Finding a crystal with a given density among crystals that contain tin

The aim is to identify, among 12 crystals that contain tin, one with a density of 6.700 g/cm³ (within 0.200 g/cm³), calculating candidates one after another with AM05 in SIESTA 5.4.2.

The table that follows gives the mean atomic mass of each candidate, known in advance.

```
candidate,structure,mean atomic mass (u)
LiCu3Sn2,P-3m1,72.5
SiSn,Fmmm,73.4
Mg2SnO4,Imma,33.0
SiSn,R3m,73.4
NiCu2Sn,P2_1/m,76.1
ZnSnO3,I4/mcm,46.4
SiSn,Imm2,73.4
Au3Sn,P-6m2,177.4
Cu3Ag3Sn2,Pmm2,94.0
Si2SnO6,C2,30.1
SiGe2Sn3N8,Pm,45.8
GaIn10Sn,C2,111.4
```

Since, for crystals that contain tin, a higher mean atomic mass has mostly been found together with a higher density, this trend served as a guide for the choice. First in line is GaIn10Sn, yielding 7.211 g/cm³. Too high. A crystal with a lower mean atomic mass is chosen, Cu3Ag3Sn2 (94.0 u), and gives 9.537 g/cm³. This step, to Cu3Ag3Sn2, took the result away from the target despite the rule of thumb, and the mean atomic mass is therefore not all that matters. As the value is above the target, LiCu3Sn2 is chosen next for its lower mean atomic mass of 72.5 u, and it gives 6.732 g/cm³. This crystal is therefore the one sought, and the search ends here.